Which of these 16 films with (100) faces has a surface energy of 0.661 J/m², to within 0.060 J/m²? We work through them one at a time with PET-OMAD-S+D3(BJ) in UPET 0.3.1.

The table below lists the mean nearest-neighbour distance of each candidate, taken from earlier calculations.

```
candidate         crystal structure    film  mean nearest-neighbour distance (Å)
AlGaO3(100)                    C2/m  11.7 Å                               1.8383
Sc5AlN6(100)                   C2/m   4.7 Å                               2.0888
Sr2MgB2S6(100)                 C2/m   9.7 Å                               2.0791
Ga2InN3(100)                 Cmc2_1   9.9 Å                               1.9286
Al3Sb2P(100)                   Imm2   6.3 Å                               2.4391
Sr2MgWO6(100)                  I4/m   8.3 Å                               1.9822
Ga5As3P2(100)                  Imm2   5.9 Å                               2.3626
InAlN2(100)                  Pna2_1   8.6 Å                               1.8908
HfO2(100)                  P4_2/nmc   3.6 Å                               1.9740
Zn3Se2S(100)                 Cmc2_1  17.6 Å                               2.3295
SnSiO4(100)                  Pmn2_1   8.9 Å                               1.8068
Sc2GeTe2Se2(100)               Imm2   8.4 Å                               2.6446
Na3VO4(100)                   I-42m  12.5 Å                               1.9024
AlInP2(100)                  Pmn2_1   8.0 Å                               2.3731
Sr2Ca2SiGe(100)              Pmn2_1   4.9 Å                               2.9316
Al5AsP4(100)                    I-4   4.4 Å                               2.3072
```

For films with (100) faces, earlier results show a surface energy that is mostly lower where the mean nearest-neighbour distance is larger. We let this guide which candidate to try. We start with HfO2(100), which gives 1.404 J/m². Above target, so we go to Zn3Se2S(100), whose mean nearest-neighbour distance is larger at 2.3295 Å. Result: 0.639 J/m². That is within the tolerance, so this is the crystal we were looking for.